## Worked example: which of the crystals of four elements has the wanted volume per atom

Our target is a volume per atom of 15.2 Å³, with a tolerance of 0.7 Å³. The candidates are 12 crystals of four elements. We compute their volumes per atom one by one with PET-OMat-S in UPET. The mean atomic mass of each candidate is already known. It is listed below.

| candidate | mean atomic mass (u) |
|---|---|
| HfRuMoN3 (I4mm) | 69.59 |
| Y2AlSi2Sn (C2/m) | 63.28 |
| Nb3AlCN3 (Pmm2) | 44.97 |
| NiCuAgSn (R3m) | 87.20 |
| AlAgSb4O12 (P2/m) | 45.22 |
| PdPt3SiGe3 (Pm) | 117.20 |
| Mg3Zn3Cd2Te8 (Cmm2) | 94.67 |
| Mg5HgTeSe5 (P3m1) | 70.38 |
| WMoP2O10 (P4mm) | 35.84 |
| BaZrGa2O6 (P4/mmm) | 46.40 |
| Mg4Pb4SeS7 (Cm) | 76.84 |
| TaV2SiC2 (P3m1) | 55.82 |

Earlier results give us a guide for crystals of four elements. The mean atomic mass and the volume per atom mostly rise together in them. So a higher mean atomic mass points to a larger volume per atom.

First we take AlAgSb4O12. Its volume per atom is 12.3 Å³. The last result lies below the target. We pick TaV2SiC2, since its mean atomic mass of 55.82 u is higher. Its result is 11.4 Å³. The rule of thumb fails for TaV2SiC2. Its result lies further from the target. The mean atomic mass is only a rough guide, and we continue. We are below the target. We therefore move to a higher mean atomic mass. The candidate HfRuMoN3 has 69.59 u and gives 10.8 Å³. For HfRuMoN3, the value went the wrong way. So the mean atomic mass does not fully determine the outcome. The search goes on. We are below the target. We therefore move to a higher mean atomic mass. The candidate NiCuAgSn has 87.20 u and gives 15.6 Å³. The value matches the target within the tolerance. This crystal is the one sought, found after four runs.